Goal: find the thickness of a film with (10-10) faces that brings the electron affinity of AlN (P6_3/mmc) to 2.68 eV within 0.01 eV, using MS2 calculations in VASP. I did not relax the structures in this step. They had been relaxed with r2SCAN beforehand. Only the following settings can be run: 8.6, 11.4, 14.3 and 17.2 Å.

The first run, at 17.2 Å, gives 2.50 eV. I began at one end of the available settings. The value was too low, so the only settings left to try were on one side, and I continued with 14.3 Å. It gave 2.52 eV. Closer, but still short of the target. Going further, to 11.4 Å, gives 2.57 eV. The direction was right, but the step was too short. The next run is at 8.6 Å, with 2.68 eV. That meets the target within tolerance. I ended the search after four runs.